We determine the biaxial strain in the (100) plane at which BiSbTe2Se (C2/m) attains a band gap of 0.23 eV to within 0.01 eV, using r2SCAN+D3(BJ) in VASP. Calculations are available only at -0.8, 0, +0.8 and +1.6 %.

A first calculation at 0 % returns 0.30 eV.

This is too high, and one run does not show which direction lowers it. A second run at -0.8 % gives 0.36 eV.

From a straight line through the last two runs, the target lies near +0.93 %. Running at the nearest setting, +0.8 %, yields 0.23 eV.

This lies within the tolerance, and the search ends after three runs.